## PbSe (single layer): biaxial strain in its plane required for a target minimum direct gap

At what biaxial strain in its plane does the minimum direct gap of PbSe (single layer) come to 1.75 eV, within 0.01 eV? This is settled by calculations with r2SCAN in VASP 6.6.1. Calculations are available only at -1.2, 0, +1.2 and +2.4 %.

The first run, at 0 %, gives 1.69 eV. This is too low, and a single run does not show which way to go, so a second run is made at +1.2 %. It gives 1.75 eV. This lies within the tolerance, and the search ends after two runs.